## Finding the biaxial strain in the (0001) plane at which Si7Sn3 (R3m) reaches a target volume per atom

Calculations with LDA in CP2K 2026.2 were used to determine the biaxial strain in the (0001) plane at which Si7Sn3 (R3m) attains a volume per atom of 22.669 Å³, within 0.040 Å³. Within this study, runs can be made at -2.4, -1.6, -0.8 and 0 % and at no other setting.

At 0 %, the initial calculation yields 23.248 Å³. At this stage the result was too high. It is known that stretching a crystal usually gives it more volume, so -1.6 % was chosen next, giving 22.673 Å³. The result agrees with the target of 22.669 Å³ within the tolerance, so the search stopped here.